Using rev-vdW-DF2 in CP2K 2026.2, I looked for the pressure that brings the density of AgW3 (P2/m) to 17.178 g/cm³, to within 0.020 g/cm³. Keep in mind that we can run it at 0, 2.5, 5 and 7.5 GPa, and at no other setting.

The first setting tried was 7.5 GPa, and it gave 17.346 g/cm³.

The value so far is too high. Since pressure raises the density, the next setting belongs on the side that corrects this, so I tried 5 GPa, which gives 17.189 g/cm³.

That meets the target within the tolerance, so there was no need to go further. In all, the search used two runs.